# Tuning the minimum direct gap of AlBN2 (P3m1) through the thickness of a film with (11-20) faces

Aim: find the thickness of a film with (11-20) faces at which AlBN2 (P3m1) has a minimum direct gap of 4.261 eV, within 0.030 eV, using PBE0@PBE in GPAW 26.7.0. Before these calculations, the crystal structures had been relaxed with PBE. Calculations can be done at 4.3, 5.7, 7.2 and 8.6 Å and at no other settings.

A first run at 7.2 Å yields 4.394 eV.

The result is too high. To find the direction, a second run is made at 8.6 Å, which gives 4.633 eV.

That step went the wrong way, so the next run is at 5.7 Å: 4.257 eV.

The result is within tolerance, which ends the search after three runs.